Search for the pressure that gives InCuO2 (P4mm) a target Fermi velocity

Target: a Fermi velocity of 5.5 ×10⁵ m/s for InCuO2 (P4mm), within 0.1 ×10⁵ m/s, reached by adjusting the pressure. Each run is a PBEsol calculation in VASP. The geometries used here come from an earlier relaxation with PBE. The available settings are limited to 0, 1.5, 3 and 6 GPa.

At 0 GPa, the first result is 5.0 ×10⁵ m/s. The result from the first run, made at one end of the settings, is too low. The search is thus confined to one side, and 3 GPa follows. The value obtained is 5.5 ×10⁵ m/s. This result lies within the tolerance, so no further runs are needed. Total: two runs.